At which biaxial strain in the (001) plane does Ba2TiTaO6 (P4/mmm) have a volume per atom of 13.087 Å³, within 0.020 Å³? To be answered by vdW-DF-cx calculations in SIESTA. Runs are available only at -2.25, -1.5, -0.75 and 0 %.

Initial setting 0 %, result 13.232 Å³.

-0.75 % was chosen next because stretching a crystal usually gives it more volume and the value so far is too high. It gives 13.095 Å³.

That meets the tolerance. No further runs needed.